Finding the pressure that gives ZrHfSe2O2 (Pmm2) a chosen lattice parameter b

Problem: find the pressure for which the calculated lattice parameter b of ZrHfSe2O2 (Pmm2) lies within 0.01 Å of 3.91 Å. Method: PBEsol, in CP2K 2026.2. Only the following settings are available for runs: 0, 2, 4, 6 and 8 GPa.

Starting at 0 GPa, we find 3.96 Å. The value so far is too high. Since pressure usually shortens the lattice parameters, the next setting should be 2 GPa. The run at 2 GPa gives 3.93 Å.

From a straight line through the last two points we estimate 3.3 GPa. The closest setting available is 4 GPa, giving 3.91 Å. Since this is within the tolerance, the search is finished after three runs.